At which biaxial strain in the (0001) plane does the volume per atom of MnSe (NiAs type) come to 18.4 Å³, give or take 0.1 Å³? We answer this with PET-OMat-S runs in UPET 0.3.1. The available settings are limited to -2, -1, 0, +1 and +2 %, and the answer must be sought among these.

The first run, at 0 %, gives 19.1 Å³. With the value too high and knowing that stretching a crystal usually gives it more volume, we step over to -1 %. That run gives 18.7 Å³. A straight line through the last two runs hits the target at about -1.7 %. The nearest available setting is -2 %, which gives 18.3 Å³. Close enough to 18.4 Å³, so we're done.

For the record, every run described so far is listed below in the order it was done.

| strain (%) | volume per atom (Å³) |
|---|---|
| 0 | 19.1 |
| -1 | 18.7 |
| -2 | 18.3 |